Task: find the pressure that brings the volume per atom of Cs2SrV4O12 (P4/mmm) to 17.45 Å³ (tolerance 0.08 Å³). Method: PBEsol, program: VASP. Only the following settings are available for calculation: 0, 1.5, 3 and 6 GPa.

Starting at 0 GPa gives 18.34 Å³. With the value too high, the next setting is chosen on the side indicated by physics: pressure lowers the volume per atom. This gives 3 GPa, with the result 17.45 Å³. This meets the target 17.45 Å³ within the tolerance. The search ends, having taken two runs.